### Which of the crystals of space group P-3m1 has the wanted minimum direct gap

The question is which of 15 crystals of space group P-3m1 has a minimum direct gap of 3.1 eV, within 0.1 eV. The minimum direct gap is calculated for one candidate at a time with r2SCAN+D3(BJ)-ATM in the unnamed code.

Below, the candidates are listed with their mean nearest-neighbour distance, taken from earlier calculations.

| candidate | mean nearest-neighbour distance (Å) |
|---|---|
| Al2SeS2 | 2.262 |
| BaCd2As2 | 2.853 |
| ZrTiS4 | 2.496 |
| Y2O3 | 2.266 |
| V2Pd3S8 | 2.180 |
| La2YAl3O9 | 2.022 |
| SrCa2As2 | 2.977 |
| AlGaCu2O4 | 1.874 |
| ZnH2O2 | 1.192 |
| K2PdC2 | 2.092 |
| MgZnO2 | 2.107 |
| Hf2CN4 | 1.713 |
| Li3LaBi2 | 2.922 |
| HfTiS4 | 2.484 |
| La2O3 | 2.434 |

Among crystals of space group P-3m1, the mean nearest-neighbour distance and the minimum direct gap have mostly moved in opposite directions in earlier results: where the mean nearest-neighbour distance is larger, the minimum direct gap is usually smaller. The search uses this as a guide.

1. First candidate: AlGaCu2O4, with a minimum direct gap of 2.7 eV.
2. Below target. The next choice is Hf2CN4, with a smaller mean nearest-neighbour distance of 1.713 Å, giving 3.1 eV.

With this, the crystal that meets the target of 3.1 eV is found, and the search ends.